# Finding the strain along [010] under uniaxial stress that gives FeCoB2 (Pmn2_1) the wanted density

The question for FeCoB2 (Pmn2_1) is which strain along [010] under uniaxial stress puts its density at 7.360 g/cm³, allowing 0.007 g/cm³ either way. We find out with PBEsol calculations in VASP 6.6.1. Only the settings -3, -1.5, 0, +1.5 and +3 % were available for the calculations.

Starting with 0 %, we get 7.415 g/cm³.

The value so far is too high. Since stretching a crystal usually lowers its density, the next setting should lie on the side that corrects this, so we try +1.5 %, which gives 7.378 g/cm³.

The last step went the right way but not far enough, so we go further, to +3 %. It gives 7.341 g/cm³.

The search ends without a match. The target of 7.360 g/cm³ falls between the results for the neighbouring settings +1.5 % and +3 %, but both miss it by more than the tolerance. Of the two, +1.5 % comes closest with 7.378 g/cm³, and a straight line between them meets the target at about +2.2 %.